Problem: which of 9 crystals of space group P-62m has a maximum zone-centre phonon frequency without LO shift of 872 cm⁻¹, within 20 cm⁻¹? The maximum zone-centre phonon frequency without LO shift is calculated with PBEsol in VASP, one candidate at a time. For all candidates, the mean atomic mass is given below:

| candidate | mean atomic mass (u) |
|---|---|
| KO | 27.5 |
| Pt2Si | 139.4 |
| Rb5NaSe3 | 76.4 |
| TaPdSi | 105.2 |
| TiNbSi | 56.3 |
| LiO | 11.5 |
| Hf3P2S3 | 86.7 |
| KSe | 59.0 |
| RbO | 50.7 |

To choose the next candidate, use the trend seen earlier for crystals of space group P-62m: those with a higher mean atomic mass mostly have a lower maximum zone-centre phonon frequency without LO shift. Starting with TiNbSi, the result is 489 cm⁻¹. The result lies below the target, so LiO, whose mean atomic mass is lower at 11.5 u, is tried. It gives 899 cm⁻¹. From the last two results, a linear estimate points to a mean atomic mass of about 14.5 u. Of the remaining crystals, KO, at 27.5 u, is nearest. It gives 865 cm⁻¹. That matches the target of 872 cm⁻¹, and the search stops after three runs.